At what share of Sr replaced by Ba does the lattice parameter a of SrF2 (fluorite) reach 5.7632 Å, to within 0.0200 Å? We answer this with calculations using PBEsol in VASP 6.6.1. Calculations are possible at 0, 25, 50, 75 and 100 %, but not at any setting in between.

The first calculation is made at 25 % and gives 5.8611 Å. Since the value is too high and one run cannot indicate the direction, we try 50 % next. This gives 5.9514 Å. This was the wrong direction. A run at 0 %, on the other side, yields 5.7673 Å. As this falls within the tolerance, we stop the search, having made three runs in total.